The search covers 12 crystals of four elements. For each candidate, UPET 0.3.1 calculates the density with PET-MAD-S 1.6. The target is 5.01 g/cm³, with a tolerance of 0.30 g/cm³.

For all candidates, the mean atomic mass is known in advance. It is listed in the following table.

| candidate | structure | mean atomic mass (u) |
|---|---|---|
| Ta3Nb3C2N4 | Cm | 75 |
| Al2Ga2AsN3 | Cm | 39 |
| Mg2Zn3HgTe6 | P3m1 | 101 |
| Al3GaAsP3 | R3m | 40 |
| BeGeTeC | I2_12_12_1 | 55 |
| K3Mg2CdF9 | P-3m1 | 30 |
| GaCuW2O8 | P2 | 52 |
| NbWCN | Pm | 76 |
| NiAgAsCl | R3m | 69 |
| Y2ScAlN4 | C2/m | 38 |
| TiBN2Cl | I-4m2 | 24 |
| ScGeBiTe4 | I-4m2 | 120 |

Among crystals of four elements, a higher mean atomic mass mostly goes with a higher density. The search uses this to choose the next candidate.

GaCuW2O8 is calculated first. It gives 8.13 g/cm³. The value exceeds the target. A crystal with a lower mean atomic mass is chosen next: K3Mg2CdF9, at 30 u. It gives 3.60 g/cm³. The linear estimate through the last two points is a mean atomic mass of about 37 u. No remaining candidate matches it exactly. Y2ScAlN4 is nearest, at 38 u, and gives 5.18 g/cm³. This is the crystal the search was looking for. It was found after three runs.